Sought: the pressure at which TiSi (Cmmm) has a mean nearest-neighbour distance of 2.615 Å, within 0.001 Å. Calculations with PBEsol in GPAW. Of all settings, only 0, 2.5, 5 and 7.5 GPa can be used for runs.

At 0 GPa: 2.625 Å. As pressure usually brings the atoms closer together, a value that is too high points to 5 GPa. That run gives 2.605 Å. By a straight line through the last two runs, the target lies at about 2.5 GPa. Run at 2.5 GPa, the nearest available: 2.615 Å. This meets the target: 2.615 Å at 2.5 GPa, reached in three runs.